Problem: which of 11 crystals of space group R-3m that contain palladium has a maximum atomic spin moment of 1.044 μB, within 0.090 μB? I calculate the maximum atomic spin moment with PBE in VASP, one candidate at a time.

I start from the densities of states near the Fermi level found in earlier calculations, listed here for each candidate.

| candidate | DOS within 0.2 eV of the Fermi level (states/eV per atom) |
|---|---|
| Fe3Pd2 | 1.013 |
| FePd4 | 1.190 |
| Co4PdPt | 1.103 |
| Ni3Pd2 | 1.663 |
| FePd | 0.920 |
| Ni3Pd | 1.663 |
| Co3Pd2 | 1.037 |
| Fe4Pd3 | 0.988 |
| Ni4PdPt | 1.735 |
| Co3Pd | 1.171 |
| CrPd3 | 1.218 |

Among crystals of space group R-3m that contain palladium, a higher density of states near the Fermi level has mostly gone with a smaller maximum atomic spin moment in earlier results, and this guides my choice.

My first choice is Co3Pd, which gives 1.774 μB. To bring the value down I need a higher density of states near the Fermi level, so I calculate FePd4 (1.190 states/eV per atom) and find 3.047 μB. This is against the rule of thumb: FePd4 lies further from the target. Other factors besides the density of states near the Fermi level matter, so I keep searching. To bring the value down I need a higher density of states near the Fermi level, so I calculate Ni4PdPt (1.735 states/eV per atom) and find 0.486 μB. Since that falls short, I pick Ni3Pd2, with the lower density of states near the Fermi level of 1.663 states/eV per atom. Its result is 0.777 μB. The result is below the target. Next I try CrPd3, whose density of states near the Fermi level is lower (1.218 states/eV per atom), and obtain 1.044 μB. That matches the target of 1.044 μB within the tolerance, so I stop here.